At which pressure does the Fermi velocity of PtTeSe (P3m1) come to 5.118 ×10⁵ m/s, within 0.010 ×10⁵ m/s? This is determined with r2SCAN+rVV10 in VASP. No settings other than 0, 0.5, 1, 1.5 and 2 GPa were considered in the runs.

Starting at 0 GPa, a value of 4.996 ×10⁵ m/s is obtained. The first run was made at the extreme setting and gave a value that is too low, so only settings on one side remain. The next run, at 1 GPa, gives 5.114 ×10⁵ m/s. This is within the tolerance, and the search is ended.